Finding the strain along [001] under uniaxial stress that gives WSnO5 (Pmn2_1) the wanted effective electron mass

For WSnO5 (Pmn2_1), I look for the strain along [001] under uniaxial stress that brings the effective electron mass to 0.673 mₑ, with a tolerance of 0.004 mₑ. Each run is a PBEsol calculation in VASP. The settings at which I am able to carry out runs are -3.6, -2.4, -1.2 and 0 %.

The first run, at 0 %, gives 0.644 mₑ. At the extreme setting I started from, the result was too low. With just one direction left open, -2.4 % is next, and it gives 0.692 mₑ. The linear estimate from the last two runs puts the target at about -1.5 %. The nearest setting I can use is -1.2 %, and there I get 0.673 mₑ. That is close enough to the target of 0.673 mₑ, and I stop after three runs.